## Finding the share of P replaced by As that gives Au2P3 (C2/m) the wanted mean nearest-neighbour distance

The question here is what share of P replaced by As brings the mean nearest-neighbour distance of Au2P3 (C2/m) to 2.37 Å, to within 0.01 Å. Calculations with PBEsol in Quantum ESPRESSO answer it. For this check, the available settings are 0, 16.7, 66.7, 83.3 and 100 %, so the answer has to come from one of those.

First run at 100 %: 2.44 Å. The value from the first run is too high, and that run used the end setting of the range. So the only settings worth trying are on the opposite side. With 83.3 % the result is 2.41 Å. A straight line through the last two runs reaches the target at about 61 %. The nearest available setting is 66.7 %, which gives 2.37 Å. That meets the target of 2.37 Å within the tolerance. The search is finished.